Which thickness of a film with (0001) faces puts the minimum direct gap of SiO2 (P3_221) at 4.32 eV, allowing 0.01 eV either way? Runs with r2SCAN in VASP 6.6.1 provide the answer. The calculations could be run only at 5.5, 7.3, 9.1 and 10.9 Å.

We start at 10.9 Å. The result is 4.51 eV.

The first run sat at one end of the range of settings, and its result came out too high. That leaves settings on one side only. The next run, at 9.1 Å, gives 4.47 eV.

The step helped, but it fell short. We go further, to 7.3 Å. There the value is 4.37 eV.

That was the right direction, just too short a step. So we push on to 5.5 Å. The result is 4.32 eV.

This meets the target closely enough, and the search ends.